**Strain along [0001] under uniaxial stress as a control parameter for the density of TaN (P-62m)**

The aim here is to find the strain along [0001] under uniaxial stress at which the density of TaN (P-62m) equals 14.57 g/cm³ to within 0.01 g/cm³. The calculations use MACE-MPA-0 as implemented in MACE. Calculations are available only at -1.6, -0.8, 0, +0.8 and +1.6 %.

The initial run is made at 0 % and gives 14.50 g/cm³. It is known that stretching a crystal usually lowers its density. Given a result that is too low, the search continued with −1.6 %, which gave 14.59 g/cm³. The target lies between the results at −1.6 % and 0 %, so the next run is made at −0.8 %, which lies between them. It gives 14.54 g/cm³. The search ends without a suitable setting. The target 14.57 g/cm³ lies between the results for the neighbouring settings −1.6 % and −0.8 %, but neither falls within the tolerance. The closest is −1.6 %, with 14.59 g/cm³, and a straight line between the two results reaches the target at about −1.28 %.